At which biaxial strain in the (010) plane does the band gap of InBr (Cmcm) reach 0.641 eV, within 0.020 eV? Calculations with HSEsol in VASP 6.6.1 answer this. The crystal structures used here were relaxed beforehand with PBEsol. Runs are possible only at -4.5, -3, -1.5 and 0 %.

At 0 %, the first calculation gives 0.972 eV.
The first run used an end setting. Its result is too high. So the remaining candidates all lie on one side. The run at -3 % comes next. It yields 0.725 eV.
A straight line through the last two runs reaches the target near -4.0 %. The nearest available setting is -4.5 %, which gives 0.637 eV.
This is within the tolerance of the target. The search ends with three runs in total.